## Which biaxial strain in the (010) plane brings ZnCdSn4O10 (Amm2) to the wanted mean nearest-neighbour distance

Here is how I looked for the biaxial strain in the (010) plane that brings the mean nearest-neighbour distance of ZnCdSn4O10 (Amm2) to 2.034 Å, within 0.001 Å. All runs used PBEsol in Quantum ESPRESSO 7.5. Only -2, -1, 0, +1 and +2 % are available as settings for these runs.

I started at −2 %, which gave 2.025 Å. With the current value too low, and given that stretching a crystal usually moves its atoms apart, the sensible next step was 0 %. It produced 2.034 Å. This lands close enough to the target of 2.034 Å, and the search ended after two runs.